At which biaxial strain in the (11-20) plane does the mean nearest-neighbour distance of NiPt (P3m1) come to 2.572 Å, within 0.003 Å? The search answers this with PBE calculations in VASP. Calculations are available only at -1.6, -0.8, 0, +0.8 and +1.6 %.

A first calculation at +0.8 % yields 2.583 Å.

A result that is too high calls for a change of setting. The change is chosen because stretching a crystal usually moves its atoms apart. 0 % is taken next. It yields 2.572 Å.

This is within the tolerance. The search ends here.